## Finding a target electron affinity among sheets that contain tellurium

Among 9 sheets that contain tellurium, I searched for an electron affinity of 4.35 eV within 0.02 eV, running r2SCAN+D3(BJ) in VASP for one candidate at a time. The table lists the band gap for each candidate, from previous calculations.

```json
[
  {"candidate": "InSiTe3", "form": "single layer", "band gap (eV)": 1.1},
  {"candidate": "Hf2TeSe2S", "form": "single layer", "band gap (eV)": 0.4},
  {"candidate": "BiSbTeSe2", "form": "3 layers", "band gap (eV)": 0.9},
  {"candidate": "Hg4TeSO8", "form": "single layer", "band gap (eV)": 2.7},
  {"candidate": "Hf3Te2Se3S", "form": "2 layers", "band gap (eV)": 0.3},
  {"candidate": "HgPbTe2", "form": "single layer", "band gap (eV)": 0.7},
  {"candidate": "Bi2Sb4Te3Se6", "form": "single layer", "band gap (eV)": 1.0},
  {"candidate": "Sb2Te3", "form": "3 layers", "band gap (eV)": 0.5},
  {"candidate": "Bi4Sb2Te9", "form": "2 layers", "band gap (eV)": 0.8}
]
```

Earlier results for sheets that contain tellurium show that those with a larger band gap mostly have a smaller electron affinity. That guides the choice here.

1. The calculated electron affinity of BiSbTeSe2, the first candidate, is 4.68 eV.
2. Too high. Moving to a larger band gap, I ran InSiTe3 (band gap 1.1 eV) and got 4.35 eV.

This crystal meets the target within the tolerance. Total: two runs.